We want to know at which biaxial strain in the (001) plane the Fermi velocity of InSb (I-4m2) comes to 11.928 ×10⁵ m/s, give or take 0.010 ×10⁵ m/s. The calculations were done with PBEsol in Quantum ESPRESSO 7.5. I should say that runs are possible at -0.8, 0, +0.8 and +1.6 % and at nothing in between.

I started at -0.8 %, which gave 12.008 ×10⁵ m/s.
Next comes +0.8 %, with a result of 11.922 ×10⁵ m/s. The reason for this choice is that the first run, at an end of the available settings, gave a value that was too high, which leaves only one side open.
That meets the target within the tolerance, so there was no need to go further. In all, the search used two runs.